Screening crystals that contain aluminium for a target band gap

Among 11 crystals that contain aluminium, the one with a band gap of 1.752 eV, within 0.100 eV, was sought by calculating one candidate after another with HSE06@PBE in GPAW. The crystal structures used here had been relaxed beforehand with PBEsol.

Known values of the mean atomic mass for all candidates are collected in the following table.

```
candidate	mean atomic mass (u)
AlGa4As2P3 (Cm)	54.86
Al5InSb6 (P31m)	81.69
Al2In4SbP5 (Pm)	65.82
AlGaIn4P6 (Cm)	61.82
Al2In2As3P (Cm)	67.42
Zn2Al3GaO8 (Cm)	29.24
Zn3Al2Si3N8 (Pm)	27.90
AlGa7Sb2As5P (Pm)	72.76
AlGaIn2As4 (P-42m)	78.25
Al5InN6 (P31m)	27.81
AlGaIn6P8 (Pm)	64.59
```

For crystals that contain aluminium, previous results indicate that the band gap is mostly smaller when the mean atomic mass is higher, and the search made use of this. Al2In4SbP5 is taken first, and its band gap comes to 0.982 eV. To raise the value, the search moves to a lower mean atomic mass and takes AlGa4As2P3 (54.86 u), which gives 2.088 eV. Drawing a straight line through the last two points gives a mean atomic mass of roughly 58.19 u for the target, and the nearest remaining candidate, AlGaIn4P6 (61.82 u), yields 1.782 eV. The search closes with AlGaIn4P6, whose value of 1.782 eV meets the target of 1.752 eV, after three runs.